**Finding the thickness of a hydrogen-capped film with (001) faces that gives Si (diamond) the right band gap**

To settle which thickness of a hydrogen-capped film with (001) faces yields a band gap of 1.395 eV for Si (diamond), within 0.040 eV, a series of PBEsol calculations was run in Quantum ESPRESSO 7.5. Runs are available at 5.4, 6.8, 8.2 and 9.5 Å and at no other settings.

Starting at 5.4 Å, the calculation returns 1.910 eV.

The search began at the edge of the range, where the result turned out too high. That narrowed the options to settings on one side only, and the following run, with 8.2 Å, gives 1.381 eV. With that, the target of 1.395 eV is met within the tolerance, and two runs turned out to be enough.